### On the choice of strain along [100] under uniaxial stress that gives CdH2O2 (Cm) a desired uniaxial stress

Calculations with PET-OMAD-S in UPET 0.3.1 are used to determine the strain along [100] under uniaxial stress at which CdH2O2 (Cm) attains a uniaxial stress of -0.44 GPa, to within 0.08 GPa. The search is confined to the settings -2, -1, +1 and +2 %, since these are the only ones at which a run can be made.

We begin at +1 %, where the calculation gives 0.28 GPa.

It is known that more stretching needs more tensile stress. With the current value too high, this fixes the side on which the search must continue, and the run with -1 % returned -0.43 GPa. With this value inside the tolerance, the search comes to an end.